Finding the biaxial strain in the (0001) plane that gives Sb (R-3m) the mean nearest-neighbour distance we want

The question was at which biaxial strain in the (0001) plane the mean nearest-neighbour distance of Sb (R-3m) reaches 2.976 Å, within 0.002 Å. I answered it with PET-OMat-S calculations in UPET. Only 0, +1.2, +2.4 and +3.6 % are available as settings for these runs.

The first run, at 0 %, gave 2.949 Å.

With the current value too low, and given that stretching a crystal usually moves its atoms apart, the sensible next step was +1.2 %. It produced 2.962 Å.

From a linear estimate through the last two runs, the target should be at about +2.5 %. At +2.4 %, the nearest available setting, the result was 2.975 Å.

With that, the target of 2.976 Å is met within the tolerance, and the search is done.

The table that follows lists the same runs again, in the order in which they were made.

| strain (%) | mean nearest-neighbour distance (Å) |
|---|---|
| 0 | 2.949 |
| 1.2 | 2.962 |
| 2.4 | 2.975 |